The exercise asked which of 10 crystals that contain nitrogen had a density of 6.34 g/cm³, within 0.30 g/cm³. The density was calculated with PBEsol in Quantum ESPRESSO, one candidate at a time. For every candidate, the mean atomic mass had been known beforehand. The table below gave it.

```
candidate         mean atomic mass (u)
KH2N (P4_2/ncm)                     14
Ta6CN5 (P2/m)                       97
CdGeN2 (I-42d)                      53
Ti4BS2N (P-3m1)                     35
Al2GaAsN4 (Pm)                      32
In2AgN (P4/mmm)                     88
HfTi6N7 (I4/mmm)                    40
Mn3N (P-6m2)                        45
V2N (CdI2 type)                     39
V2W2CN3 (Pmm2)                      65
```

For crystals that contain nitrogen, earlier results indicated that a higher mean atomic mass mostly went with a higher density. We used this to choose among the candidates.

We began with Ti4BS2N and obtained 4.75 g/cm³.

The last value fell short of the target, so Mn3N, with its higher mean atomic mass of 45 u, was calculated next, giving 8.31 g/cm³.

Treating the last two results as lying on a straight line suggested a mean atomic mass of about 39 u, so V2N, with 39 u, was calculated next, yielding 6.24 g/cm³.

This crystal fell within the tolerance, so the search was complete after three runs.